### Search over biaxial strain in the (001) plane for a target mean nearest-neighbour distance in AgPt2IrMo4 (Pmm2)

Task for AgPt2IrMo4 (Pmm2): tune the biaxial strain in the (001) plane until the mean nearest-neighbour distance hits 2.7310 Å, within 0.0020 Å. All runs use LDA in SIESTA 5.4.2. We can run the calculations only at -0.75, 0, +0.75 and +1.5 %.

We start at 0 % and get 2.7127 Å. So far the value is too low, and stretching a crystal usually moves its atoms apart. This points to +0.75 % as the next setting. It gives 2.7297 Å. The result falls within the tolerance, and the search ends.